We searched 8 crystals of space group C2/c for one with a volume per atom of 11.42 Å³, within 0.10 Å³, computing the volume per atom of each candidate in turn with PBE+U in VASP. We already had the mean atomic mass of each candidate, listed here.

| candidate | mean atomic mass (u) |
|---|---|
| VSbO2F2 | 40.45 |
| LiCoGe2O6 | 30.71 |
| MnTlFeF6 | 47.68 |
| LiFeOF2 | 23.36 |
| VAg2F5 | 45.21 |
| Al2CdFe2O7 | 32.50 |
| Zn2FeO3 | 39.10 |
| Zr2Fe3CoO8 | 38.35 |

In earlier results for crystals of space group C2/c, the volume per atom was mostly larger where the mean atomic mass was higher. The search uses this as a guide.

A first calculation for Zr2Fe3CoO8 yields a volume per atom of 12.47 Å³. This is too high, so we turned to a crystal with a lower mean atomic mass: Al2CdFe2O7, whose mean atomic mass is 32.50 u, gives 13.49 Å³. The outcome for Al2CdFe2O7 runs against the rule of thumb, showing that the mean atomic mass does not account for everything. The search continued. Since the result is too high, we chose LiFeOF2, whose mean atomic mass is lower at 23.36 u, and obtained 11.29 Å³. Too low, so a higher mean atomic mass was needed next. LiCoGe2O6, with a mean atomic mass of 30.71 u, yields 11.48 Å³. This is within the tolerance, so the crystal sought has been found after four runs.